The question here is which of 9 films that contain sulfur has a surface energy of 0.827 J/m², within 0.040 J/m², where the surface energy is calculated with PBE in Quantum ESPRESSO 7.5 one candidate at a time.

For each candidate, the mean nearest-neighbour distance is known from earlier work, and the table below summarises it.

\begin{tabular}{lrrr}
\hline
candidate & crystal structure & film & mean nearest-neighbour distance (Å) \\
\hline
Nb4CS2N(11-20) & P-3m1 & 8.3 Å & 2.237 \\
NaScTeS(11-20) & R3m & 6.0 Å & 2.647 \\
LaSO(110) & Cmce & 8.2 Å & 2.212 \\
Cd3Se2S(100) & Imm2 & 8.6 Å & 2.561 \\
Zn2Hg2SeS3(11-20) & P3m1 & 10.2 Å & 2.402 \\
Zn5TeSe2S2(100) & I-4m2 & 8.1 Å & 2.394 \\
ZrSO(001) & P2\_13 & 11.5 Å & 2.192 \\
Cd2SeS(11-20) & P3m1 & 8.6 Å & 2.547 \\
Ni2SeS(11-20) & P-6m2 & 5.4 Å & 2.286 \\
\hline
\end{tabular}

Since earlier results for films that contain sulfur show that those with a larger mean nearest-neighbour distance mostly have a lower surface energy, we let the mean nearest-neighbour distance guide which candidate comes next.

1. A first calculation for Cd2SeS(11-20) gives a surface energy of 0.254 J/m².
2. Because the result is too low, we choose Zn5TeSe2S2(100) next, whose mean nearest-neighbour distance of 2.394 Å is smaller. Its value is 0.295 J/m².
3. Below target. The next choice is LaSO(110), with a smaller mean nearest-neighbour distance of 2.212 Å. Its result is 0.821 J/m².

Since the result agrees with the target value, 0.827 J/m², within the tolerance, this is the crystal we wanted.